Goal: find the thickness of a film with (001) faces at which the ionisation energy of ZnSiO3 (C2/m) is 7.658 eV, give or take 0.001 eV. The calculations are done with PBEsol in Quantum ESPRESSO. Only a fixed set of settings is available for runs, namely 5.5, 11, 16.6 and 22.1 Å.

Starting at 11 Å, we get 7.648 eV. That falls short of the target. To see which way to go we need a second run, at 5.5 Å, and it gives 7.117 eV. Wrong direction. We go to the other side instead, at 16.6 Å, and get 7.656 eV. We are closer but not yet there, so the next run goes further, to 22.1 Å. It gives 7.658 eV. That lands within the tolerance, so we are done after four runs.

The table below collects every run from this page, in the order they were made.

```
thickness (Å)  ionisation energy (eV)
11                              7.648
5.5                             7.117
16.6                            7.656
22.1                            7.658
```